Among 11 crystals that contain carbon, I looked for one with an effective electron mass of 0.542 mₑ, give or take 0.010 mₑ. Each candidate was calculated separately with PBE in VASP 6.6.1. For each candidate, the band gap is already available from earlier calculations:

```
candidate     structure  band gap (eV)
HfSn5C6            P31m            1.6
LuMgAlC2          P-4m2            0.4
SiCO4                Cc            6.5
SiC2               Imm2            1.1
K2PtC2            P-3m1            0.9
Sc2GaInCd2C4      I-42m            0.4
TiSiC2            P-4m2            0.4
Si5SnPbC5            P3            1.1
Ge2CO6               C2            3.5
K2CO3              C2/c            3.8
HfSnC2             P3m1            0.7
```

Looking at earlier results for crystals that contain carbon, those with a larger band gap tend to have a larger effective electron mass. I used that to pick candidates. The first candidate is SiC2, and its effective electron mass comes out at 0.342 mₑ. Since the result is below the target, I picked a crystal with a larger band gap, K2CO3 with 3.8 eV, and got 0.602 mₑ. Going by a straight line through the last two results, the target sits at roughly 3.2 eV in band gap. Next is Ge2CO6 (3.5 eV), the closest match left, at 0.536 mₑ. It's within the tolerance, so this is the one. Total: three runs.